Which of 10 crystals that contain yttrium has a mean nearest-neighbour distance of 2.8849 Å, to within 0.0400 Å? The mean nearest-neighbour distance is obtained candidate by candidate from PET-MAD-S 1.6 calculations in UPET 0.3.1. The mean atomic mass of each candidate is already known and is listed below.

```
candidate  structure  mean atomic mass (u)
Y5InN6          C2/m                    54
YAgPb          P-62m                   135
Y2C             R-3m                    63
BaCaY2Mg8       P3m1                    46
YSc2N3          Immm                    37
Y2GaInN4       I-4m2                    52
LaYAl2O6         R32                    38
Y2Sc2BN5      I4/mmm                    35
YSc2In3N6       P3m1                    51
YScBN3          P3m1                    31
```

In earlier work on crystals that contain yttrium, crystals with a higher mean atomic mass were mostly found to have a larger mean nearest-neighbour distance. The search uses this tendency to select candidates.

YAgPb is taken first and gives 2.9905 Å.

This is too high, so a crystal with a lower mean atomic mass is taken next: Y5InN6, whose mean atomic mass is 54 u. It gives 2.4231 Å.

A result below the target calls for a crystal with a higher mean atomic mass. The next candidate, Y2C (63 u), gives 2.4791 Å.

The search ended without a match. The results so far and the rule that guided the search place the wanted crystal at a mean atomic mass between 63 u and 135 u, but none of the untried candidates lies in that range. The closest result was that of YAgPb, at 2.9905 Å.